Screening crystals that contain niobium for a target quasiparticle mass enhancement

We search 8 crystals that contain niobium for one with a quasiparticle mass enhancement of 1.10. A deviation of up to 0.02 is accepted. Each candidate is calculated in turn with PBEsol+DMFT in w2dynamics. The structures used here were not relaxed with the same method. Their relaxation had been done with PBEsol. The DMFT results are for the paramagnetic state at 600 K.

The table below gives the maximum lasting d-shell moment for each candidate. These values come from earlier calculations.

```
candidate          max. lasting moment of a d shell (μB)
Nb3VCN3 (P3m1)                                      0.19
NbSi3O8 (Cmmm)                                      0.21
Hf2Nb4C3 (C2/m)                                     0.06
NbGe3O8 (Cmmm)                                      0.20
Ti2NbCo4Ag (P2/m)                                   0.43
NbAs (WC type)                                      0.06
NbS (NiAs type)                                     0.14
Nb2Co7 (C2/m)                                       0.41
```

Among crystals that contain niobium, a larger maximum lasting d-shell moment mostly goes with a larger quasiparticle mass enhancement. Earlier results show this. We use it to choose the next candidate.

The first candidate is Nb2Co7. Its quasiparticle mass enhancement comes out at 1.60. Since the result is too high, the next candidate has a smaller maximum lasting d-shell moment. It is Hf2Nb4C3, whose maximum lasting d-shell moment is 0.06 μB. The calculation gives 1.05. This is below the target. A larger maximum lasting d-shell moment should help. NbS has a maximum lasting d-shell moment of 0.14 μB, and its result is 1.12. At 1.12, NbS meets the target. This took three runs.